We wanted to find the share of In replaced by Sc at which In2O3 (C2/m) had a band gap of 3.57 eV, give or take 0.08 eV. For that we ran PBEsol in the unnamed plane-wave code. Only the settings 0, 33.3, 66.7, 83.3 and 100 % are admissible for the calculations.

We opened with a run at 83.3 %. It returned 3.33 eV. The value was below the target, but a single point did not show the direction, so we tried 66.7 % next and got 2.78 eV.

The last move took us away from the target, so next we tried 100 %, on the other side. The result was 3.52 eV. That landed within the tolerance, which ended the search.